PBEsol calculations in Quantum ESPRESSO locate the biaxial strain in the (001) plane that gives SiO2 (rutile) a transverse speed of sound of 7.21 km/s, within 0.01 km/s. The setup permits calculations at -3, -2, -1 and 0 % and at no other settings.

We start at 0 % and obtain 7.08 km/s. The search opens at the extreme end of the range, and the result there is too low. That leaves settings on one side only. We run -2 % next and obtain 7.21 km/s. The result lies within the tolerance, which ends the search after two runs.